What biaxial strain in the (0001) plane brings TaWSe2S2 (P3m1) to the wanted strain normal to the plane

At which biaxial strain in the (0001) plane does the strain normal to the plane of TaWSe2S2 (P3m1) reach -0.549 %, within 0.050 %? Calculations with r2SCAN+rVV10 in the unnamed plane-wave code answer this. Calculations can only be carried out at the following settings: -1.5, -0.75, +0.75 and +1.5 %.

The first run, at +0.75 %, gives -0.255 %.

The value so far is too high. Since a crystal that is stretched in a plane usually gets thinner across it, the next setting to try is +1.5 %, which gives -0.515 %.

This meets the target of -0.549 % within the tolerance, and the search ends.